The question for this part of the work was which of 9 crystals that contain gallium reaches a band gap of 2.5 eV, within 0.1 eV. We answered it with r2SCAN calculations in the unnamed code, one candidate after another.

The following table lists the candidates together with their mean atomic mass, known in advance.

| candidate | structure | mean atomic mass (u) |
|---|---|---|
| GaBiTeO2 | I4mm | 87.7 |
| YGaIn2N4 | I4/mmm | 55.5 |
| Ga3InSb3As | Amm2 | 95.5 |
| YScGa2O6 | R3 | 36.9 |
| GdGaO3 | C2/m | 55.0 |
| MgGa2Se4 | I-4 | 68.5 |
| AlGaCu2Se4 | I-4 | 67.5 |
| GaInC3N6 | R3c | 27.7 |
| Sc2GaP3 | P-6m2 | 42.1 |

Among crystals that contain gallium, a higher mean atomic mass has generally gone together with a smaller band gap in earlier results, so the search was steered accordingly.

1. The search opened with Sc2GaP3, which gave 0.0 eV.
2. As that fell short of the target, GaInC3N6 followed, a crystal with a lower mean atomic mass (27.7 u), and it gave 2.5 eV.

The search therefore stopped with this crystal as the one being looked for.